# Finding a crystal with a chosen electron affinity among films with (001) faces

Which of these 12 films with (001) faces has an electron affinity of 4.763 eV, within 0.200 eV? We calculate the electron affinity with PBEsol in SIESTA 5.4.2, one candidate at a time. Keep in mind that the structures were not relaxed with the same method: the relaxation was done with PBE.

The table below lists the band gap of each candidate, taken from earlier calculations.

| candidate | crystal structure | film | band gap (eV) |
|---|---|---|---|
| Y2HfO5(001) | Cmcm | 16.3 Å | 3.6 |
| CoSe2(001) | Pa-3 | 5.8 Å | 0.2 |
| NaSb(001) | P2_1/c | 5.6 Å | 1.2 |
| MgSiO3(001) | Pnma | 9.7 Å | 3.3 |
| PbSeO3(001) | P2_1/m | 19.2 Å | 2.9 |
| MgWO4(001) | P2/c | 5.0 Å | 4.3 |
| LuNbO4(001) | P2_1 | 5.3 Å | 2.4 |
| Al4GeO8(001) | C2/m | 22.9 Å | 1.8 |
| HfSnO4(001) | P2_1/c | 8.1 Å | 2.1 |
| HfGeO4(001) | I4_1/a | 5.3 Å | 3.2 |
| Li2CO3(001) | C2/c | 5.8 Å | 5.2 |
| In2MoO6(001) | P4_2/mnm | 4.8 Å | 0.7 |

Earlier results for films with (001) faces suggest a trend: a larger band gap usually comes with a smaller electron affinity. The choice of candidates follows this trend.

1. The search starts at LuNbO4(001), and the electron affinity we obtain is 1.380 eV.
2. Since we are below the target, we move to a smaller band gap. The candidate is CoSe2(001) (0.2 eV), and it gives 4.701 eV.

That is within the tolerance, so this crystal is the one we wanted.